Tuning the lattice parameter a of Be2C (antifluorite) by pressure

At which pressure does the lattice parameter a of Be2C (antifluorite) reach 4.2835 Å, within 0.0060 Å? We answer this with calculations using PBEsol in VASP. Runs can be done at 0, 5, 10, 15 and 20 GPa, and at no other setting.

At 20 GPa, the first run gives 4.1962 Å. The next run uses 15 GPa and gives 4.2228 Å. This choice follows from two facts: the value so far is too low, and pressure usually shortens the lattice parameters. The linear estimate from the last two runs is about 3.6 GPa. At 5 GPa, the nearest available setting, the result is 4.2821 Å. This lies within the tolerance around the target, and the search is complete after three runs.